We want the biaxial strain in the (001) plane at which PbS (rock salt) has a density of 7.392 g/cm³, give or take 0.010 g/cm³. The runs below use PBE in VASP 6.6.1. Only the following settings are available for the runs: -1, -0.5, 0, +0.5 and +1 %.

At 0 % the result is 7.331 g/cm³. The value so far is too low. Since stretching a crystal usually lowers its density, the next setting to try is -0.5 %, and that gives 7.395 g/cm³. The result is within the tolerance around the target, which ends the search after two runs.